**Finding the biaxial strain in the (10-10) plane at which Bi2Se (P-3m1) reaches a target strain normal to the plane**

The strain normal to the plane of Bi2Se (P-3m1) should come to -2.253 %, within 0.400 %. Calculations in VASP 6.6.1 with PBEsol show at which biaxial strain in the (10-10) plane this happens. Runs are possible only at -2.4, -1.2, +1.2 and +2.4 %.

The first try uses -1.2 % and yields 1.364 %. With the value too high, the search turns to +1.2 %, because a crystal that is stretched in a plane usually gets thinner across it. The run gives -1.365 %. A straight line through the last two results puts the target at roughly +2.0 %. At +2.4 %, the nearest setting available, the value is -2.509 %. The value falls within the tolerance. No further run is needed.